The question is at which thickness of a film with (001) faces the density of states near the Fermi level of PdSi (Pnma) reaches 0.38 states/eV per atom, within 0.01 states/eV per atom. We answer it with PBE calculations in Quantum ESPRESSO. For this question, only the settings 6.2, 9.3, 12.3 and 15.4 Å are open to us in the runs.

We begin with 6.2 Å, which yields 0.47 states/eV per atom.
Because the opening run was made at an extreme setting and already gave a value that is too high, the search can only move in one direction. We continue with 9.3 Å, which yields 0.46 states/eV per atom.
The direction was right, but the step was too short. The next run is at 15.4 Å, further on. It gives 0.38 states/eV per atom.
The result is within the tolerance, which completes the search. In total we made three runs.